### Picking one of the crystals that contain strontium to match a longitudinal speed of sound

Target: longitudinal speed of sound equal to 6.997 km/s within 0.100 km/s, among 12 crystals that contain strontium. Method r2SCAN, code VASP, one candidate per run.

Known mean nearest-neighbour distances from earlier calculations, per candidate:

```
candidate          mean nearest-neighbour distance (Å)
Sr3As2 (Immm)                                   3.1112
SrCaTe2 (P4/mmm)                                3.2804
SrCl2 (fluorite)                                3.0282
BaSrNb2O6 (Fm-3m)                               2.2035
SrTiGaIr (F-43m)                                2.8626
Sr2HfGeO6 (Fm-3m)                               2.0913
SrS (rock salt)                                 3.0240
SrZrO3 (P4/mbm)                                 2.2010
SrTe (rock salt)                                3.3559
Sr3SiS (Imma)                                   2.9514
SrSe (rock salt)                                3.1396
Sr3SbN (Pm-3m)                                  2.8125
```

For crystals that contain strontium, previous results show a trend: larger mean nearest-neighbour distance, mostly lower longitudinal speed of sound. The choice of candidates follows it.

Starting with SrSe, the longitudinal speed of sound comes out as 4.355 km/s. Below target, so the next candidate has a smaller mean nearest-neighbour distance: BaSrNb2O6 at 2.2035 Å. It gives 7.062 km/s. That is close enough to 6.997 km/s to be within the tolerance, so this crystal is the one sought.